Question: which biaxial strain in the (001) plane gives Mn2Ir2SiSn (Pmn2_1) a density of 11.115 g/cm³, to within 0.020 g/cm³? Runs with VASP at the PBE level settle it. No setting other than -2, -1, 0, +1 and +2 % can be run.

Starting at 0 %, we obtain 11.223 g/cm³. So far the result is too high, and stretching a crystal usually lowers its density. The search therefore moves to +1 %, with 11.109 g/cm³. The result is within tolerance, which ends the search after two runs.